## Screening crystals of space group Pmn2_1 for a target density

The aim is to identify which of 13 crystals of space group Pmn2_1 has a density of 7.4 g/cm³, within 0.2 g/cm³. The density is calculated for one candidate at a time, using PBE in VASP. The mean atomic mass is already known for each candidate and is listed in the following table.

```
candidate   mean atomic mass (u)
MgZnTe2                     86.2
ZrNiGe2                     73.8
SrMgB8                      19.8
FePCl                       40.8
Ti2Ni2SiGe                  52.3
Ta2NbCrP4                   78.8
InNi2Sb                     88.5
CoNiSiGe                    54.6
CaMgB8                      15.1
IrTeSe                     132.9
CsClO3                      43.3
Fe2OF3                      30.8
BaMgB8                      24.8
```

Previous calculations on crystals of space group Pmn2_1 show a tendency for the density to be higher when the mean atomic mass is higher. This tendency informs the choice of the next candidate. Starting with CoNiSiGe, the result obtained is 7.1 g/cm³. As the result is too low, a candidate with a higher mean atomic mass is taken next. For ZrNiGe2 (73.8 u), the calculation gives 7.4 g/cm³. This crystal meets the criterion, and no further candidates need to be examined.